Calculations (PET-OMat-S, UPET) are used to find at which share of As replaced by P the mean nearest-neighbour distance of ZnAlAsS (R3m) equals 2.3798 Å, to within 0.0020 Å. No settings other than 0, 33.3, 66.7 and 100 % can be run.

The first run is made at 100 %. Result: 2.3371 Å. 33.3 % was chosen next, because the first run, made at one end of the range, had given a value that was too low and left settings on only one side. It gave 2.3643 Å.

Right direction, too short a step. A run further on, at 0 %, gives 2.3806 Å. This falls within the tolerance, so no further settings were tried. The interpolated setting for 2.3798 Å is about 1.6 %.